## A search among antimony-doped crystals for a given substitution energy

Which of 15 antimony-doped crystals has a substitution energy of 2.86 eV, within 0.20 eV? To find out, we calculate the substitution energy for one candidate after another with MACE-MPA-0 in MACE.

The table below collects the change in volume per atom for every candidate, taken from earlier calculations.

```
candidate    crystal structure                                                               defect  change in volume (%)
Al5As2P3                   R3m                                           Sb-doped, cell of 30 atoms                   1.4
NbMoCN                    P3m1                                           Sb-doped, cell of 36 atoms                   1.4
Si2GeN4                     P1                                           Sb-doped, cell of 28 atoms                   2.6
MgCdTe2                    R3m   Sb-doped, −2% biaxial strain in the (0001) plane, cell of 28 atoms                   1.9
Cd3Hg3Te4S2                 Pm                                           Sb-doped, cell of 24 atoms                  -0.3
InCuSe2                  I-42d                                           Sb-doped, cell of 32 atoms                   1.3
La2PbS4                  I-42d                                           Sb-doped, cell of 28 atoms                   0.9
CaMg2Bi2                 P-3m1                                           Sb-doped, cell of 30 atoms                  -0.5
In2Si2O7                 Fd-3m                                           Sb-doped, cell of 44 atoms                   3.7
KMgF3         cubic perovskite                                           Sb-doped, cell of 35 atoms                   6.8
Zn3Ga2Se6                   R3                                           Sb-doped, cell of 33 atoms                   1.4
SiGeSnN4                    Pm                                           Sb-doped, cell of 28 atoms                  -0.2
Nb2VCN2                  P-6m2                                           Sb-doped, cell of 24 atoms                   4.0
Ag3BiTe4                  C2/m                                           Sb-doped, cell of 24 atoms                  -0.2
HfGeO4                    Cmmm  Sb-doped, −0.8% biaxial strain in the (010) plane, cell of 24 atoms                   0.9
```

For antimony-doped crystals, earlier results suggest that the change in volume per atom and the substitution energy mostly rise together, so those with a larger change in volume per atom tend to have a higher substitution energy. This guides the choice.

For Sb-doped Zn3Ga2Se6, the first candidate, the calculation yields 1.99 eV. Below target. A candidate with a larger change in volume per atom is taken: Sb-doped Si2GeN4, change in volume per atom = 2.6 %, giving 2.85 eV. This is the crystal we were looking for, so the search ends here, after two runs.